The question is which of 12 crystals with the Heusler structure has an elastic constant C11 of 40 GPa, within 6 GPa. Candidates were calculated one after another with PET-OMat-S using UPET. Values of the volume per atom, obtained in earlier calculations, are available for all candidates and are listed below.

| candidate | volume per atom (Å³) |
|---|---|
| CdCu2Pb | 18.66 |
| In2CoCu | 16.08 |
| Ac2ZnSn | 32.34 |
| Li2TlAg | 18.03 |
| LiIn2Pt | 18.05 |
| LiSnPb2 | 27.66 |
| Ni2AuSn | 14.82 |
| Co2MoGe | 12.72 |
| LiIn2Ru | 17.37 |
| Mn2MoSi | 12.07 |
| Al2NiPt | 13.46 |
| MgZn2Hg | 18.46 |

Earlier results for crystals with the Heusler structure show that those with a larger volume per atom mostly have a lower elastic constant C11. This relation was used to guide the choice of candidates.

First, CdCu2Pb was calculated, yielding an elastic constant C11 of 73 GPa.

Too high a result led to the choice of a crystal with a larger volume per atom, namely LiSnPb2 (27.66 Å³), which yielded 38 GPa.

The search was accordingly concluded, this crystal being the one that was looked for.